The question for this entry: which of 8 crystals with the cubic perovskite structure that contain oxygen has a band gap of 2.6 eV, within 0.1 eV? We calculate the band gap with PBEsol0 in VASP 6.6.1, one candidate at a time. The crystal structures were relaxed beforehand with PBE, not with the method used for these values.

We have the mean atomic mass for all candidates in hand. Here it is.

| candidate | mean atomic mass (u) |
|---|---|
| CaTiO3 | 27 |
| SrTiO3 | 37 |
| SrZrO3 | 45 |
| BaSnO3 | 61 |
| KNbO3 | 36 |
| SrSnO3 | 51 |
| MgSnO3 | 38 |
| BaTiO3 | 47 |

For crystals with the cubic perovskite structure that contain oxygen, earlier results show a band gap that is mostly smaller where the mean atomic mass is higher. We let this guide which candidate to try.

For BaTiO3, the first candidate, the band gap is 3.8 eV. The result is above the target. We move to a higher mean atomic mass and pick BaSnO3 (61 u), which gives 2.6 eV. This is within the tolerance, so the search ends with this crystal after two runs.